Among 11 crystals that contain sulfur, which one comes to a band gap of 4.62 eV, within 0.10 eV? To find out, PBEsol+D3 calculations are run in GPAW, one crystal at a time. Before these calculations, the structures had been relaxed with r2SCAN. For every candidate the mean atomic mass is known in advance. It is given in the table below.

```
candidate       structure  mean atomic mass (u)
Be2GaCuS4           I-42m                 34.94
Ag2S                Pn-3m                 82.60
ZnCd2Hg3Te3S3          Cm                114.25
Hg4TeSeS2            P3m1                134.13
GaInS3                R3c                 56.14
Be2AlCuS4           I-42m                 29.60
CsK5S6               Amm2                 43.40
GaAgSeS        I2_12_12_1                 72.16
ZnCdSeS              P3m1                 72.21
BeS              wurtzite                 20.54
ZnBeS2                R3m                 34.63
```

Among crystals that contain sulfur, a higher mean atomic mass has mostly gone with a smaller band gap in earlier results. The search uses this to pick candidates.

Candidate 1 is GaAgSeS. The calculation gives 0.68 eV. Too low, so a lower mean atomic mass is wanted next. BeS, with 20.54 u, gives 4.63 eV. This crystal is the one that was looked for, so the search stops here.